Crystals with the half-Heusler structure: locating a crystal with a prescribed formation energy

To identify a crystal with a formation energy of -0.7284 eV/atom (tolerance 0.0300 eV/atom) among 9 crystals with the half-Heusler structure, optB88-vdW calculations were run in SIESTA for one candidate at a time. The volume per atom of each candidate, known from earlier calculations, is listed below.

```
candidate  volume per atom (Å³)
ScRhTe                     21.3
LuCdSn                     27.1
LuAuSn                     24.6
NaSrP                      28.9
NaSrAs                     30.9
NaSrSb                     36.5
ScRhS                      17.6
ScRhSe                     19.2
LuHgSn                     26.8
```

The choice was guided by earlier results for crystals with the half-Heusler structure, in which a larger volume per atom mostly went with a higher formation energy. The first candidate was ScRhTe, for which the formation energy came out as -1.0444 eV/atom. The next candidate, LuHgSn, was chosen for its larger volume per atom of 26.8 Å³, because the previous value was too low. It gave -0.3098 eV/atom. According to a linear estimate, the target corresponded to a volume per atom of about 23.7 Å³. The next candidate was LuAuSn (24.6 Å³), which gave -0.7414 eV/atom. With this result, the crystal that was looked for had been found.